### Setting the volume per atom of HfPtSe4 (P2/m) by varying the strain along [001] under uniaxial stress

We search for the strain along [001] under uniaxial stress that sets the volume per atom of HfPtSe4 (P2/m) to 22.559 Å³ within 0.008 Å³. Each run uses PBE+D3(BJ) in VASP. Calculations are available only at 0, +0.5, +1 and +1.5 %.

We begin with +0.5 %, which gives 22.455 Å³. The result to date is too low. The next step follows from the fact that stretching a crystal usually gives it more volume. Setting +1.5 % gives 22.562 Å³. The target, 22.559 Å³, is thus met within the tolerance. In total the search took two runs. By interpolation, the setting for exactly 22.559 Å³ is about +1.472 %.